## Search over thickness of a film with (10-10) faces for a chosen mean nearest-neighbour distance of ZnSe (wurtzite)

Goal: a mean nearest-neighbour distance of 2.405 Å for ZnSe (wurtzite), within 0.002 Å, by adjusting the thickness of a film with (10-10) faces. All runs use r2SCAN in GPAW. In this workflow I am limited to the settings 3.5, 7, 10.5 and 14 Å.

The first run, at 7 Å, gives 2.370 Å.

That is too low, and one run does not tell me which way to go, so I make a second run at 14 Å. It gives 2.406 Å. That is within the tolerance, so the search stops here.